The task is to find the strain along [11-20] under uniaxial stress at which the density of ErPt5 (P6/mmm) reaches 17.273 g/cm³, within 0.007 g/cm³. Each run is a MACE-MPA-0 calculation in MACE. Calculations can be performed at -2.4, -1.6, -0.8 and 0 % only.

The initial run is made at −0.8 % and gives 17.324 g/cm³.

It is known that stretching a crystal usually lowers its density. As the value so far is too high, 0 % is the appropriate next setting. It yields 17.276 g/cm³. This is within the tolerance of the target, and the search ends after two runs.